Setting the minimum direct gap of In2Ge2O7 (C2/m) through the pressure

At which pressure does the minimum direct gap of In2Ge2O7 (C2/m) reach 1.824 eV, within 0.040 eV? We answer this with PBE calculations in GPAW. Runs are possible only at 0, 3, 6 and 12 GPa.

First run: 3 GPa, giving 1.942 eV. Too high. A second run at 12 GPa is needed to see the trend. It gives 2.362 eV. A straight line through the last two runs reaches the target at about 0.5 GPa. The nearest available setting is 0 GPa. It gives 1.759 eV. Between 0 GPa and 3 GPa there is no further setting to try. Their results enclose 1.824 eV, yet neither is within the tolerance. The closer one is 0 GPa, at 1.759 eV. A linear estimate places the target near 1.1 GPa.